The aim is to identify, among 12 crystals of space group Pmc2_1, a crystal whose mean nearest-neighbour distance is 2.71 Å within 0.03 Å. Calculations with rev-vdW-DF2 in VASP 6.6.1 are performed on one candidate at a time.

The following table lists the candidates together with their mean atomic mass, which is already known.

```
candidate,mean atomic mass (u)
SrGeS2,56.1
Sn2PI,98.8
NiPtSi2,77.5
GeSnTeSe,99.5
AuBS2,68.0
Sn2TeSe,111.0
NiPdSi2,55.3
NiIrSi2,76.8
WCl2O2,57.3
HfWO5,63.2
WSnO5,54.6
GeSnS2,63.9
```

The choice of candidates rests on earlier findings for crystals of space group Pmc2_1, according to which their mean atomic masses and mean nearest-neighbour distances mostly increase together.

The search begins with HfWO5, for which the calculation gives 1.86 Å. Because this value is below the target, the next calculation concerns Sn2TeSe, whose mean atomic mass is higher, at 111.0 u. It returns 2.84 Å. According to a straight line through the two most recent results, the target corresponds to a mean atomic mass of about 104.7 u. The candidate closest to this value is GeSnTeSe, with 99.5 u, and it produces 2.73 Å. With this value the search is complete, as this crystal meets the requirement.